Which of 12 crystals that contain platinum has an elastic constant C33 of 294.2 GPa, within 6.0 GPa? The elastic constant C33 is calculated for one candidate at a time, with SevenNet-l3i5 in SevenNet 0.13.0.

The formation energy of every candidate is known from earlier calculations. We list them below.

<table>
<tr><th>candidate</th><th>formation energy (eV/atom)</th></tr>
<tr><td>Ni2Pt2SiGe (P3m1)</td><td>−0.441</td></tr>
<tr><td>CoPt2W2Si4 (P3m1)</td><td>−0.139</td></tr>
<tr><td>Cu2PtRh (R3m)</td><td>−0.017</td></tr>
<tr><td>AlCuPt2 (I-4m2)</td><td>−0.599</td></tr>
<tr><td>Mn2CoPt (P4/mmm)</td><td>−0.224</td></tr>
<tr><td>Fe8Co7Pt (P4/mmm)</td><td>−0.088</td></tr>
<tr><td>AlNiPtIr (R3m)</td><td>−0.312</td></tr>
<tr><td>NiPtGe (I-4m2)</td><td>−0.289</td></tr>
<tr><td>Al3CoNiPt (P4mm)</td><td>−0.757</td></tr>
<tr><td>FePt5 (P-3m1)</td><td>0.001</td></tr>
<tr><td>Mn3CoNiPt (P4mm)</td><td>−0.195</td></tr>
<tr><td>Ni9PdPt2 (P4/mmm)</td><td>−0.054</td></tr>
</table>

We choose candidates using a trend in earlier results for crystals that contain platinum. In these, the elastic constant C33 is mostly higher when the formation energy is higher.

The first candidate is Al3CoNiPt. Its elastic constant C33 comes out at 189.8 GPa.

This is under the target. Next is AlNiPtIr, with a higher formation energy of −0.312 eV/atom. The result is 262.4 GPa.

By a linear estimate, the target needs a formation energy of about −0.117 eV/atom. Among the remaining crystals, CoPt2W2Si4 is closest at −0.139 eV/atom. Its result is 234.1 GPa.

CoPt2W2Si4 does not follow the rule of thumb. Its result lies further from the target, which shows that the formation energy is not all that counts. The search continues. Since the value is too low, we move to a higher formation energy. The candidate is Cu2PtRh (−0.017 eV/atom), which gives 291.2 GPa.

This matches the target of 294.2 GPa. The search stops with this crystal.